Aim: find the biaxial strain in the (001) plane at which MnCoNi6 (P4/mmm) has a density of 8.984 g/cm³, within 0.010 g/cm³. Method: PBEsol, run in VASP. The available settings are -1.6, -0.8, 0, +0.8 and +1.6 %, and no others.

The first run, at +1.6 %, gives 8.963 g/cm³.

0 % is tried next because the value so far is too low and stretching a crystal usually lowers its density. The result is 9.087 g/cm³.

The target lies between the results at 0 % and +1.6 %, so the next run is at +0.8 %. It gives 9.023 g/cm³.

No available setting reaches 8.984 g/cm³ within the tolerance. The target sits between the neighbouring settings +0.8 % and +1.6 %, and a straight line between their results meets it at about +1.32 %. The nearer of the two is +1.6 %, which gives 8.963 g/cm³.